**Screening crystals that contain vanadium for a given formation energy**

This section identifies which of 12 crystals that contain vanadium reaches a formation energy of -1.08 eV/atom to within 0.03 eV/atom. Each candidate is calculated in turn with PBE+D3(BJ) in VASP. For each candidate, the volume per atom from earlier calculations is given below.

| candidate | structure | volume per atom (Å³) |
|---|---|---|
| VSbSe4 | P-6m2 | 22.285 |
| VWTe2S2 | P-6m2 | 20.144 |
| VSn3S8 | P2/m | 21.067 |
| VPt2Te2Se4 | P-3m1 | 21.609 |
| HfVPtTe6 | P3m1 | 26.016 |
| V2Mo2Te5Se3 | Pm | 21.817 |
| HfVTe4 | P2/m | 26.157 |
| V4Te3Se2S3 | P3m1 | 19.589 |
| TaVWMoO11 | R3m | 14.950 |
| VInAs2Cl2 | Amm2 | 25.027 |
| VGaHg4O8 | F222 | 15.142 |
| VSbAs2Cl2 | P-6m2 | 22.759 |

For crystals that contain vanadium, earlier results indicate that the formation energy is mostly higher where the volume per atom is larger. This trend guides the search. For VWTe2S2, the first candidate, the formation energy comes out as -0.54 eV/atom. To lower the result, we select VGaHg4O8, with a smaller volume per atom of 15.142 Å³. Its value is -1.09 eV/atom. This matches the target of -1.08 eV/atom, so the search ends with this crystal.